Setting the density of Ta2NbWO8 (Imm2) through adjustment of the biaxial strain in the (001) plane

The aim is to find the biaxial strain in the (001) plane at which the density of Ta2NbWO8 (Imm2) reaches 9.265 g/cm³, to within 0.006 g/cm³. This is answered with PBEsol calculations in the unnamed code. Runs may be carried out at -1.6, -0.8, 0, +0.8 and +1.6 %, and at no other settings.

The search begins at 0 %, where the value is 9.213 g/cm³.

The value so far is too low. Since stretching a crystal usually lowers its density, the next setting lies on the side this indicates, and −1.6 % gives 9.282 g/cm³.

With the results at −1.6 % and 0 % on either side of the target, −0.8 % is chosen as a point in between, giving 9.266 g/cm³.

With this the target of 9.265 g/cm³ is met to within tolerance, and no further runs are needed.

An interpolation between runs places the exact value of 9.265 g/cm³ at around −0.785 %.

The table below gives each of the runs described above, in the order in which they were completed.

| strain (%) | density (g/cm³) |
|---|---|
| 0 | 9.213 |
| −1.6 | 9.282 |
| −0.8 | 9.266 |